### Finding a crystal with a wanted Young's modulus among crystals that contain silicon

Among 10 crystals that contain silicon, which has a Young's modulus of 22.8 GPa? We accept a deviation of 5.0 GPa. The Young's modulus comes from rev-vdW-DF2 calculations in VASP, one candidate at a time.

Each candidate's volume per atom, taken from earlier calculations:

```json
[
  {"candidate": "Si3GeS8 (I-42m)", "volume per atom (Å³)": 21.1},
  {"candidate": "SiS2 (P4_2/nmc)", "volume per atom (Å³)": 20.8},
  {"candidate": "Si2Te3S (P1)", "volume per atom (Å³)": 32.1},
  {"candidate": "SiC (P6_3mc)", "volume per atom (Å³)": 10.4},
  {"candidate": "SiTeS (Ima2)", "volume per atom (Å³)": 29.9},
  {"candidate": "SiSe2 (CdI2 type)", "volume per atom (Å³)": 21.6},
  {"candidate": "SiGeS4 (I4_1/a)", "volume per atom (Å³)": 21.5},
  {"candidate": "SiS2 (Ibam)", "volume per atom (Å³)": 24.1},
  {"candidate": "Si4TeS7 (P1)", "volume per atom (Å³)": 25.8},
  {"candidate": "TiSiC2 (P-6m2)", "volume per atom (Å³)": 11.4}
]
```

A guide for crystals that contain silicon: when the volume per atom is larger, the Young's modulus is mostly lower. Earlier results show this. Starting with SiC, we obtain 435.8 GPa. The result exceeds the target, so a larger volume per atom is needed. Si2Te3S has 32.1 Å³ and gives 17.0 GPa. A straight line through the last two results puts the target at a volume per atom of about 31.8 Å³. The closest remaining candidate is SiTeS, at 29.9 Å³. It gives 15.4 GPa. SiTeS breaks the rule, since its result moved away from the target. The volume per atom alone does not decide. We continue. Since the value is too low, the next candidate has a smaller volume per atom. That is Si4TeS7, with 25.8 Å³. Its result is 17.9 GPa. That matches the target of 22.8 GPa. The search ends here.